Which of 13 crystals of two elements has a density of 4.8 g/cm³, within 0.3 g/cm³? The density is calculated for one candidate at a time with SevenNet-l3i5 in SevenNet. The table lists the known mean atomic mass of every candidate.

| candidate | structure | mean atomic mass (u) |
|---|---|---|
| InCu2 | P6_3/mmc | 81 |
| SiO2 | rutile | 20 |
| GaP | WC type | 50 |
| Li3Ag | Fm-3m | 32 |
| W2B | I4/mcm | 126 |
| Co5Cu | C2/m | 60 |
| CaC2 | Cmcm | 21 |
| MgAg | CsCl type | 66 |
| MnFe7 | Cmmm | 56 |
| Al2Cu | I4/mcm | 39 |
| MoN | P6_3mc | 55 |
| HfN | zinc blende | 96 |
| Nb2Se5 | Cmmm | 83 |

The choice is guided by earlier results for crystals of two elements, in which the density is mostly higher where the mean atomic mass is higher.

For MnFe7, the first candidate, the density comes out as 8.2 g/cm³. The value is too high. Li3Ag is calculated next, because its mean atomic mass of 32 u is lower. The result is 3.2 g/cm³. A straight line through the last two results puts the target at a mean atomic mass of about 40 u. Of those left, Al2Cu comes nearest (39 u) and gives 4.4 g/cm³. The last two results, joined by a straight line, point to a mean atomic mass near 41 u. Among those left, GaP at 50 u is closest, and it gives 4.8 g/cm³. This crystal meets the criterion, and the search concludes after four runs.